**Matching a wanted effective electron mass within crystals that contain indium**

The 9 crystals that contain indium are searched for an effective electron mass of 0.182 mₑ, within 0.010 mₑ, by calculating one candidate at a time with PBE+D3(BJ) in Quantum ESPRESSO 7.5. For each candidate, the band gap from earlier calculations is as follows.

```
candidate   structure  band gap (eV)
InBAsN          P-6m2            0.6
Ga2In2Se3S        R3m            0.4
AlIn2B3N6         P-6            2.1
GaIn3Se3S        P3m1            0.5
In2SbI         P6_3mc            0.5
Ga3InS4          P3m1            1.3
AlInS3             Cm            1.1
LiInBr4          Cmmm            1.5
InClO            Pmmn            2.4
```

For crystals that contain indium, earlier results link a larger band gap mostly to a larger effective electron mass. The search uses this to choose candidates.

The first candidate is Ga2In2Se3S, with an effective electron mass of 0.095 mₑ.

Too low. Next is InBAsN, whose band gap is larger at 0.6 eV, giving 0.182 mₑ.

This crystal meets the target 0.182 mₑ within the tolerance and ends the search after two runs.